Finding the strain along [11-20] under uniaxial stress at which Si2C (P-3m1) reaches a target volume per atom

Using MACE with MACE-MPA-0, we search for the strain along [11-20] under uniaxial stress that gives Si2C (P-3m1) a volume per atom of 12.746 Å³, accepting any result within 0.009 Å³ of this value. The setup permits computations at -0.75, 0, +0.75 and +1.5 %, and no further settings are included in the series.

The first run, at 0 %, gives 12.683 Å³. As the current result is too low and stretching a crystal usually gives it more volume, the search continues on the side this indicates, with +1.5 %. That run gives 12.774 Å³. Fitting a straight line to the last two results suggests a setting of about +1.04 %. The run at +0.75 %, which is closest to this estimate, gives 12.727 Å³. No setting reaches the target of 12.746 Å³ within the tolerance. The results for the neighbouring settings +0.75 % and +1.5 % lie on either side of it, and +0.75 %, with 12.727 Å³, is the closer one. A straight line through both results crosses the target at approximately +1.05 %.